For TaWMo (Fmm2), the thickness of a film with (010) faces is varied until the density of states near the Fermi level equals 0.97 states/eV per atom within 0.02 states/eV per atom. Each run uses PBE in VASP. The available settings are restricted to 4.6, 6.9, 9.2 and 11.5 Å.

Run 1 is made at 4.6 Å. Result: 1.19 states/eV per atom. The first run used the outermost setting and gave a value that is too high. Only settings on one side remain, so the next run uses 6.9 Å. It gives 0.97 states/eV per atom. The value is within the tolerance. The search ends.